CdO (P6_3/mmc): adjusting share of Cd replaced by Zn to reach a given lattice parameter c

Using the unnamed code at the PBEsol level, we searched for the share of Cd replaced by Zn giving CdO (P6_3/mmc) a lattice parameter c of 4.729 Å, within 0.005 Å. We can carry out calculations at 0, 16.7, 50, 83.3 and 100 %, and at no other settings.

At 16.7 % the result is 4.718 Å.
That is too low, and one run does not show which way to go, so we tried 0 % next, which gives 4.731 Å.
This is close enough to 4.729 Å, and the search ends after two runs.
Interpolated between the runs, 2.6 % would give 4.729 Å exactly.